Density of states near the Fermi level across films that contain vanadium and the search for a target value

We want to find, among 10 films that contain vanadium, one with a density of states near the Fermi level of 0.57 states/eV per atom, give or take 0.03 states/eV per atom. I calculate the density of states near the Fermi level with PBEsol in the unnamed plane-wave code for one candidate after the other. For reference, these are the mean nearest-neighbour distances of the candidates, known from earlier calculations:

```
candidate,crystal structure,film,mean nearest-neighbour distance (Å)
VWMo3C5(010),–,"14 Å, V at the surface",2.117
VNi2(100),Immm,6.2 Å,2.386
VB2(10-11),P6/mmm,3.9 Å,1.846
TiVO4(100),P-42_1m,4.6 Å,1.791
V8Pt(101),–,"11 Å, V at the surface",2.460
HfVB2(110),Pmn2_1,8.2 Å,2.019
Hf5V2B14(10-11),–,"15 Å, V at the surface",1.990
VTl2CS(11-20),P-6m2,5.2 Å,2.325
V2N3(10-10),P-3m1,7.2 Å,1.684
V8Au(110),I4/mmm,18.8 Å,2.525
```

For films that contain vanadium, earlier results suggest that the mean nearest-neighbour distance and the density of states near the Fermi level mostly rise together: a larger mean nearest-neighbour distance tends to mean a higher density of states near the Fermi level. I chose the candidates with this in mind.

The first calculation, for V2N3(10-10), gave 0.38 states/eV per atom.

That is too low, so the next candidate has a larger mean nearest-neighbour distance: VB2(10-11), with 1.846 Å. It gave 0.34 states/eV per atom.

Against the rule of thumb, VB2(10-11) took the result further from the target. So the mean nearest-neighbour distance is only part of the picture, and the search continues. Since the result is below the target, I moved to a larger mean nearest-neighbour distance and took HfVB2(110) (2.019 Å), which gave 0.54 states/eV per atom.

Since that is close enough to 0.57 states/eV per atom, this crystal is the one the search was meant to find, and the search ends after three runs.